## A search over the biaxial strain in the (010) plane for the volume per atom of ZrTiPb2O6 (Pmm2)

The volume per atom of ZrTiPb2O6 (Pmm2) depends on the biaxial strain in the (010) plane, and the task is to find the setting at which it equals 13.737 Å³ within 0.010 Å³. All calculations use PBEsol in ABINIT 10.8.3. Runs can be carried out only at 0, +0.5, +1 and +1.5 %, so the answer has to be found among these settings.

At 0 %, the first run gives a value of 13.562 Å³.

Stretching a crystal usually gives it more volume, as is known from physics. With the current value too low, this fixes the side on which the next setting lies, and +1 % was therefore run. Its result was 13.739 Å³.

The value now agrees with the target of 13.737 Å³ within the tolerance, and the search is complete after two runs.

By interpolation between the calculated results, exactly 13.737 Å³ would correspond to a setting of about +0.989 %.